### Search over the strain along [010] under uniaxial stress for a target transverse strain in Ga4AsP3 (Cm)

We determine the strain along [010] under uniaxial stress at which the transverse strain of Ga4AsP3 (Cm) reaches -0.74 % within 0.07 %, using PET-OMAD-S calculations in UPET. Calculations are available only at the following settings: -3, -1.5, +1.5 and +3 %.

The search starts at +1.5 %, giving -0.38 %. It is known that a crystal that is stretched in one direction usually shrinks across it. As the value so far is too high, the search moves to +3 %, which gives -0.77 %. As this is within tolerance of the target value, no further runs are needed.